# Share of S replaced by Cl needed for a chosen distance to the site's neighbours in Mo3SeS5 (Cm)

I want the share of S replaced by Cl at which the distance to the site's neighbours of Mo3SeS5 (Cm) reaches 2.4881 Å, within 0.0060 Å. I calculate it with PBE+D3(BJ) in GPAW 26.7.0. I have no settings other than 0, 6.67, 10 and 20 % to work with.

I start at 10 %. It gives 2.5044 Å.

The value is too high, and one run gives no direction. Second run at 20 %: 2.5383 Å.

Drawing a straight line through the last two results, I expect the target at about 5.2 %. At 6.67 %, the nearest setting, the result is 2.4905 Å.

That is within the tolerance, so I stop here.